Screening crystals of two elements by minimum direct gap

The task is to identify which of 14 crystals of two elements has a minimum direct gap within 0.4 eV of 7.8 eV, calculating the minimum direct gap with G0W0@PBE in VASP 6.6.1 for one candidate at a time. The geometries come from a prior relaxation with PBEsol. Known values of mean atomic mass for all candidates:

| candidate | structure | mean atomic mass (u) |
|---|---|---|
| BeS | wurtzite | 20.54 |
| GeO2 | I4_1/amd | 34.88 |
| BN | zinc blende | 12.41 |
| Si7Ge | I-42m | 33.65 |
| MgF2 | P3_121 | 20.77 |
| MgF2 | rutile | 20.77 |
| Si3Ge | P3m1 | 39.22 |
| BeS | rock salt | 20.54 |
| WN2 | P6_3/mmc | 70.62 |
| BaO | rock salt | 76.66 |
| NaN3 | C2/m | 16.25 |
| CdF2 | fluorite | 50.14 |
| SnS2 | I-42d | 60.94 |
| Sc2O3 | R-3c | 27.58 |

Within crystals of two elements, earlier results link a higher mean atomic mass to a smaller minimum direct gap in most cases. Candidates are chosen with this in mind. First, GeO2 is calculated. Its minimum direct gap is 5.2 eV. Since the value is below the target, the next candidate has a lower mean atomic mass: BeS (wurtzite) at 20.54 u, giving 6.7 eV. To bring the value up, BN is chosen for its lower mean atomic mass of 12.41 u. It yields 11.1 eV. That is too high, so a crystal with a higher mean atomic mass comes next: NaN3, with a mean atomic mass of 16.25 u. It gives 7.8 eV. This crystal meets the target of 7.8 eV, and the search stops here.